## Finding the biaxial strain in the (001) plane that gives YCr5Fe7 (Imm2) a chosen volume per atom

The question for YCr5Fe7 (Imm2) is at which biaxial strain in the (001) plane its volume per atom reaches 12.66 Å³, within 0.03 Å³. We answer it with PET-OMat-S calculations in UPET 0.3.1. It is worth keeping in mind that the runs are limited to a fixed set of settings, namely -2, -1, 0, +1 and +2 %.

A first calculation at +1 % yields 12.60 Å³.

As stretching a crystal usually gives it more volume, and the present value is too low, the search moves towards +2 %. With this setting we obtain 12.77 Å³.

No setting meets the tolerance. The target of 12.66 Å³ falls between the results for the neighbouring settings +1 % and +2 %, and there is no setting between these two to try. Of the two, +1 % comes closer, giving 12.60 Å³. Interpolating linearly, we would expect the target near +1.4 %.